Matching a set value of effective electron mass in a screen of crystals that contain gallium

It was to be determined which of 14 crystals that contain gallium has an effective electron mass of 0.251 mₑ within 0.020 mₑ. Candidates were calculated one after the other using Quantum ESPRESSO at the rev-vdW-DF2 level. Values of band gap from earlier calculations are collected below for all candidates.

```
candidate	structure	band gap (eV)
GaBP2	P-6m2	0.836
GaTe	C2/m	0.643
AlGa2BN4	P-6m2	1.482
GaBAsN	Amm2	1.447
AlGaB2N4	Pmm2	2.503
GaInSe2	P3m1	0.297
GaAsP2S6	P2_1	0.901
Ga2SeS	P-6m2	0.906
YGa2BN4	P3m1	1.293
Ga2PI	R3m	0.514
Ga2PF	R3m	0.823
Ga2B2AsN3	Pmm2	1.203
GaInS2	Cm	1.293
Ga4TeSe2S	Cm	0.449
```

The selection is guided by earlier results for crystals that contain gallium, in which a larger band gap mostly went with a larger effective electron mass.

For Ga4TeSe2S, calculated first, the result was 0.181 mₑ. A result below the target was obtained, so GaTe was selected, having a larger band gap of 0.643 eV. The calculation gave 0.122 mₑ. For GaTe, the deviation from the target increased, in contradiction to the rule of thumb. Factors other than the band gap must contribute, and further candidates were considered. A result below the target was obtained, so GaAsP2S6 was selected, having a larger band gap of 0.901 eV. The calculation gave 0.901 mₑ. A linear estimate from the last two results placed the target at a band gap of about 0.686 eV. The nearest candidate left was Ga2PF (0.823 eV), which gave 0.085 mₑ. Since the last result was too low, a candidate with a larger band gap was taken. For GaBP2 (0.836 eV), 0.249 mₑ was obtained. This crystal is therefore the one that was sought, and the search is ended.